Determination of the biaxial strain in the (100) plane at which ScAlGa2O6 (Cm) attains a given minimum direct gap

Calculations with LAK in VASP 6.6.1 are used to determine the biaxial strain in the (100) plane at which the minimum direct gap of ScAlGa2O6 (Cm) equals 3.498 eV, within 0.010 eV. Prior to these calculations, each crystal structure was relaxed with PBE. The settings at which a calculation may be performed are restricted to -1.5, -0.75, 0, +0.75 and +1.5 %.

The search is begun at 0 %, where 3.649 eV is found.

A value above the target is obtained, and a second point is needed to see the trend. At +0.75 %, the result is 3.583 eV.

From a linear estimate based on the last two results, the target should be reached near +1.72 %. The run is therefore made at +1.5 %, the closest setting available, and 3.505 eV is obtained.

This is within the tolerance, and the search is ended.